For 16 crystals of space group Amm2, the task is to find one whose maximum zone-centre phonon frequency without LO shift equals 131 cm⁻¹ within 20 cm⁻¹, by calculating the maximum zone-centre phonon frequency without LO shift of single candidates in UPET 0.3.1 with PET-OMat-S. Earlier calculations provide the mean nearest-neighbour distance for every candidate, as shown below.

```
candidate   mean nearest-neighbour distance (Å)
La2NiSi6                                   2.51
Co3Cu3Bi2                                  2.55
Y3Sc3FeSb2                                 2.89
Fe2CoPd3                                   2.59
Zr3Ta2CN4                                  2.27
Al4AsP3                                    2.40
Hf2NbSnO8                                  2.05
Cd3PbTe4                                   2.91
Al2In2BiP3                                 2.50
Hf3WO8                                     2.10
Ga3AlAs4                                   2.49
Al2Sb2AsP3                                 2.46
MnFeNi5Pd                                  2.50
NbFeSn2O6                                  1.99
Si7Pb                                      2.40
ZrWSi4                                     2.57
```

For crystals of space group Amm2, earlier results indicate that the maximum zone-centre phonon frequency without LO shift is mostly lower where the mean nearest-neighbour distance is larger. The candidates are chosen on this basis. The search begins with Al4AsP3, giving 418 cm⁻¹. To bring the value down, the search moved to a larger mean nearest-neighbour distance: Y3Sc3FeSb2, with 2.89 Å, gave 223 cm⁻¹. As the last result is too high, Cd3PbTe4, with a larger mean nearest-neighbour distance (2.91 Å), was calculated next and gave 128 cm⁻¹. The target of 131 cm⁻¹ is thereby met within the tolerance, and this crystal is identified as the one sought.